This memo tracks a search: for B3PN2 (Imm2), what biaxial strain in the (100) plane brings the maximum zone-centre phonon frequency without LO shift to 963 cm⁻¹ within 4 cm⁻¹? Each run uses PBEsol in Quantum ESPRESSO 7.5. Keep in mind that the calculations can only be done at 0, +1.2, +2.4 and +3.6 %.

Starting point: 0 %, which gives 993 cm⁻¹. Run one was already at the end of the range, and the value was too high. That leaves one direction to go, so the next run used +1.2 %. Result: 962 cm⁻¹. Good enough: it is inside the tolerance band around 963 cm⁻¹, so no further runs are needed. Interpolated between runs, the setting for exactly 963 cm⁻¹ comes to about +1.16 %.